## Searching crystals that contain beryllium for a given transverse speed of sound

Task: search 15 crystals that contain beryllium for a transverse speed of sound of 1.6 km/s within 0.1 km/s, running r2SCAN in the unnamed code for one candidate at a time.

Each candidate's mean atomic mass is available from the start:

```
candidate	structure	mean atomic mass (u)
TiBeCo2	Heusler	44
BePd	CsCl type	58
ZrHfBe10	P6/mmm	30
BeSeO4	I-4	25
BeCu3S4	P-43m	41
ZnBe3Te2S2	R3m	51
Be3CdSeS3	R3m	39
ZnBeTeSe	P3m1	70
BaBe3O4	P-62c	29
BeCd3Se2S2	Cmm2	71
BeCdHgSe3	P3m1	93
ZrBe5	P6/mmm	23
ZnBe3Se4	P-43m	51
ZnBe3SeS3	R3m	33
Be2CdHgS4	P3m1	57
```

Use the trend found earlier for crystals that contain beryllium: a higher mean atomic mass mostly means a lower transverse speed of sound. Calculating BePd first yields a transverse speed of sound of 2.8 km/s. This is too high, so a crystal with a higher mean atomic mass comes next: ZnBeTeSe, with a mean atomic mass of 70 u. It gives 2.6 km/s. The result is above the target, so we move to a higher mean atomic mass and take BeCdHgSe3, at 93 u. Result: 1.7 km/s. This is the crystal sought, found after three runs.